# Which of the crystals that contain hydrogen has the required band gap

Among 16 crystals that contain hydrogen, we seek one whose band gap is 3.7 eV, to within 0.2 eV. Each candidate is calculated in turn with PBEsol, using SIESTA.

Earlier calculations provide the formation energy for every candidate. These values are collected below.

```
candidate	formation energy (eV/atom)
Li2HCl (R-3m)	-1.1577
InHgH2O2 (C2)	-0.7545
Na2H2IN (Pm)	-0.5125
Li8H6BrClO6 (Pm)	-1.6821
ScVH2 (Pmmm)	-0.3360
BaLiPdH3 (P6_3/mmc)	-0.5855
InHF2 (P4/mmm)	-1.5852
LiHS (Pmc2_1)	-0.8270
CsZnH3 (cubic perovskite)	-0.1189
AlH2F (P4/mmm)	-1.1968
Li4H8I3ClO4 (Pm)	-1.3619
NaLi3H4 (Pmmm)	-0.4034
VHI (P6_3/mmc)	0.0466
BaAlGeH (P3m1)	-0.6513
LiSrH3 (cubic perovskite)	-0.6646
Na3LiH4 (Pm-3m)	-0.3041
```

Among crystals that contain hydrogen, a higher formation energy has mostly gone together with a smaller band gap in earlier results. We use this tendency to choose among the candidates.

Starting with LiHS, we obtain 3.2 eV.

This is too low, so a crystal with a lower formation energy is taken next: Li2HCl, with a formation energy of -1.1577 eV/atom. It gives 3.9 eV.

This meets the requirement, and the search is complete after two runs.